To find the strain along [100] under uniaxial stress at which Co2NiPt5Si8 (Cm) has a density of 10.552 g/cm³ (within 0.005 g/cm³), I ran a series of PBEsol calculations with VASP 6.6.1. Only -1, 0, +1 and +2 % are available as settings for the runs.

A first calculation at 0 % comes out at 10.517 g/cm³. At this point the result is too low. We know that stretching a crystal usually lowers its density, so the search moves to −1 %, and that run gives 10.552 g/cm³. That falls within the tolerance, so no further runs are needed.